This memo tracks a search on Mg2Ge (antifluorite). The isotropic strain is varied until the minimum direct gap is 1.34 eV within 0.03 eV. All runs use LDA in the unnamed code. Results can be obtained only for -1, -0.5, 0, +0.5, +1, +1.5, +2, +2.5 and +3 %.

Run 1 at +2 % gives 0.82 eV. The value is below target. To find the direction, we run at +0.5 %. Result: 1.07 eV. By a straight line through the last two results, the target lies at about −1.12 %. Closest setting: −1 %. It gives 1.34 eV. That meets the target of 1.34 eV within the tolerance. No further runs are needed.